This section searches 10 crystals of three elements for a maximum zone-centre phonon frequency without LO shift of 512.37 cm⁻¹, with a tolerance of 10.00 cm⁻¹. The calculations use MACE-MPA-0 in MACE and proceed candidate by candidate.

Earlier calculations give the volume per atom of every candidate. These values are collected in the following table.

```
candidate              volume per atom (Å³)
Mg2HgO3 (P-3m1)                      11.321
Co2RhRu (P4/mmm)                     12.594
ZnAlAu (half-Heusler)                18.710
ZnHgS2 (P3m1)                        23.398
Ag3I2Br (P-3m1)                      27.822
SrInSn (P6_3/mmc)                    31.289
LiScS2 (P-6m2)                       21.161
GaBiN2 (R-3m)                        13.389
TiAl3Pt2 (P-3m1)                     15.608
NiIrGe (Amm2)                        13.581
```

Among crystals of three elements, a larger volume per atom has in earlier results mostly gone together with a lower maximum zone-centre phonon frequency without LO shift. The search draws on this tendency.

1. The search starts with Co2RhRu. The result is 220.83 cm⁻¹.
2. The next candidate, Mg2HgO3, has a smaller volume per atom of 11.321 Å³, since the last result was too low. It gives 511.57 cm⁻¹.

This lies within the tolerance. This crystal is the one that was sought.